We are looking among 14 films that contain aluminium for one with an ionisation energy of 5.67 eV, give or take 0.06 eV. Candidates are calculated one by one with PBEsol+D3(BJ) in GPAW. Before these calculations, the structures were relaxed with a different method, PBEsol. The band gap for each candidate is already known from earlier calculations:

```json
[
  {"candidate": "AlGaO3(11-20)", "crystal structure": "R3c", "film": "7.3 Å", "band gap (eV)": 2.3},
  {"candidate": "Al3InAs4(010)", "crystal structure": "Cm", "film": "10.2 Å", "band gap (eV)": 0.8},
  {"candidate": "Mg4AlSb(11-20)", "crystal structure": "R-3m", "film": "4.7 Å", "band gap (eV)": 0.4},
  {"candidate": "AlAgS2(110)", "crystal structure": "I-42d", "film": "6.0 Å", "band gap (eV)": 1.8},
  {"candidate": "AlIn2SbP2(100)", "crystal structure": "Imm2", "film": "6.3 Å", "band gap (eV)": 0.2},
  {"candidate": "AlAs(10-10)", "crystal structure": "wurtzite", "film": "10.4 Å", "band gap (eV)": 1.5},
  {"candidate": "Al7As5P2(110)", "crystal structure": "–", "film": "14 Å, P at the surface", "band gap (eV)": 0.7},
  {"candidate": "AlGaSbAs(11-20)", "crystal structure": "R3m", "film": "12.6 Å", "band gap (eV)": 0.6},
  {"candidate": "LiAlO2(001)", "crystal structure": "P4_12_12", "film": "9.4 Å", "band gap (eV)": 3.8},
  {"candidate": "Al2In2BAs5(010)", "crystal structure": "Cm", "film": "7.9 Å", "band gap (eV)": 0.8},
  {"candidate": "Al2GaAsP2(11-20)", "crystal structure": "P3m1", "film": "5.9 Å", "band gap (eV)": 0.3},
  {"candidate": "AlN(110)", "crystal structure": "zinc blende", "film": "10.8 Å", "band gap (eV)": 2.6},
  {"candidate": "AlGa2P3(100)", "crystal structure": "I-4m2", "film": "7.7 Å", "band gap (eV)": 1.2},
  {"candidate": "AlGaSbP(11-20)", "crystal structure": "P3m1", "film": "8.2 Å", "band gap (eV)": 1.2}
]
```

Earlier work on films that contain aluminium gives a useful rule of thumb: larger band gap, mostly higher ionisation energy. That is what steers the next pick. For the first candidate, LiAlO2(001), the ionisation energy is 6.33 eV. Since the value is too high, we try AlN(110), which has a smaller band gap of 2.6 eV. Result: 5.64 eV. So this is the one, and the search ends here.